To find out which biaxial strain in the (110) plane gives AlB3N4 (P-4m2) a volume per atom of 6.7 Å³, within 0.1 Å³, we carry out a series of PBE calculations in GPAW 26.7.0. Calculations are available only at the following settings: -3, -1.5, 0, +1.5 and +3 %.

We begin at 0 % and obtain 7.0 Å³. With the result too high, we can rely on a simple physical fact: stretching a crystal usually gives it more volume. The setting that this suggests next is −3 %, and it gives 6.7 Å³. That is close enough to the target of 6.7 Å³, and the search stops.